# Identification of a crystal with a specified change in volume per atom among molybdenum-doped crystals that contain cobalt

Among 11 molybdenum-doped crystals that contain cobalt, a crystal is sought whose change in volume per atom is -1.62 %, to within 0.10 %. For this purpose the change in volume per atom is calculated candidate by candidate with PBEsol using VASP 6.6.1. The table below lists the distance to the site's neighbours of the candidates, as obtained in earlier calculations.

```
candidate   crystal structure                      defect  mean distance to neighbours (Å)
VCoSb            half-Heusler  Mo-doped, cell of 24 atoms                            2.457
Al4CoNiRu2               R-3m  Mo-doped, cell of 32 atoms                            2.567
TiNbCo4                 F-43m  Mo-doped, cell of 24 atoms                            2.737
TiCo3              Cu3Au type  Mo-doped, cell of 32 atoms                            2.484
TaNbCo6                 Fm-3m  Mo-doped, cell of 32 atoms                            2.501
NbCoPb           half-Heusler  Mo-doped, cell of 24 atoms                            2.558
TaCo2             cubic Laves  Mo-doped, cell of 24 atoms                            2.380
AlCo                CsCl type  Mo-doped, cell of 32 atoms                            2.443
ZrCo2Si2               I4/mmm  Mo-doped, cell of 25 atoms                            2.923
TiCo2             cubic Laves  Mo-doped, cell of 24 atoms                            2.732
CrAlCo2               Heusler  Mo-doped, cell of 32 atoms                            2.456
```

The selection makes use of the observation, from earlier results for molybdenum-doped crystals that contain cobalt, that a larger distance to the site's neighbours is mostly accompanied by a smaller change in volume per atom.

As the first candidate, Mo-doped TiCo2 is taken. Its change in volume per atom comes out as -0.12 %. To lower the result, a crystal with a larger distance to the site's neighbours is required, and Mo-doped ZrCo2Si2, with 2.923 Å, is selected. It gives -1.61 %. The target of -1.62 % is met within the tolerance, and the search among the crystals ends here.